Of 10 crystals of space group Cmmm that contain molybdenum, which reaches a linear thermal expansion coefficient at 300 K of 5.66 ×10⁻⁶/K, within 0.10 ×10⁻⁶/K? Calculations with PBEsol in VASP 6.6.1 answer this, one candidate at a time. Earlier calculations give the shear modulus for each candidate, as follows.

```
candidate,shear modulus (GPa)
NbMo3,110
TaNbMo2,81
WMo,139
TiMo,46
VMo,83
TaMo,86
TaMo3,115
TiNbMo2,69
NbWMo2,117
AlMo,85
```

Among crystals of space group Cmmm that contain molybdenum, those with a higher shear modulus have mostly had a smaller linear thermal expansion coefficient at 300 K in earlier results, and the search uses this.

The search starts with TiMo, which gives 7.80 ×10⁻⁶/K. This is too high, so the next candidate has a higher shear modulus: TaMo, with 86 GPa. It gives 5.61 ×10⁻⁶/K. The result is within the tolerance. This crystal is the one sought, found after two runs.